Strain along [1-100] under uniaxial stress and the uniaxial stress of TaPt2MoSe8 (P-6m2)

Target: a uniaxial stress of 0.82 GPa (within 0.20 GPa) for TaPt2MoSe8 (P-6m2). The strain along [1-100] under uniaxial stress is varied and each setting is calculated with r2SCAN+rVV10 in VASP. Calculations are available only at -1.6, -0.8, +0.8 and +1.6 %.

First run: −1.6 %, giving −1.90 GPa. The value so far is too low. Since more stretching needs more tensile stress, the next run uses +0.8 %, which gives 0.87 GPa. The result meets the target of 0.82 GPa within the tolerance. The search is complete.